For ZrHfGe2O8 (I-4), the aim was to find the biaxial strain in the (001) plane at which the mean nearest-neighbour distance reaches 1.8497 Å, to within 0.0010 Å. The calculations were made with PBEsol in Quantum ESPRESSO. As it stands, we can compute results at -1.5, -0.75, 0, +0.75 and +1.5 % and at no other settings.

A first run at 0 % gave a value of 1.8389 Å. With the result too low, I relied on the fact that stretching a crystal usually moves its atoms apart. That points towards +1.5 %, which gave 1.8530 Å. The results at 0 % and +1.5 % bracket the target. The next run, at +0.75 % between them, gave 1.8459 Å. No setting meets the requirement. The target of 1.8497 Å lies between the results for +0.75 % and +1.5 %, which are neighbouring settings, but neither result is within the tolerance. The closer of the two is +1.5 %, with 1.8530 Å. A straight line between the two results reaches 1.8497 Å at about +1.15 %.